Candidates from a set of 9 crystals of space group R-3 are calculated one at a time with mBJ in VASP, until one shows a minimum direct gap of 3.563 eV within 0.100 eV. Before these calculations, the crystal structures are relaxed with PBE.

We list the known mean atomic mass of all candidates below.

| candidate | mean atomic mass (u) |
|---|---|
| ZnSiO3 | 28.3 |
| TaNbH2O6 | 37.2 |
| GePbB2O6 | 39.7 |
| ZnGeO3 | 37.2 |
| MgZrB2O6 | 23.3 |
| LiNbO3 | 29.6 |
| MgSiO3 | 20.1 |
| ZnSnO3 | 46.4 |
| TaNbAg2O6 | 58.6 |

We rely on earlier results for crystals of space group R-3, in which a higher mean atomic mass mostly accompanies a smaller minimum direct gap, to select among the candidates.

A first calculation for MgZrB2O6 gives 5.332 eV. To bring the value down, we select TaNbH2O6, whose mean atomic mass of 37.2 u is higher, and obtain 3.493 eV. With this result, the search finds the crystal that matches the target of 3.563 eV.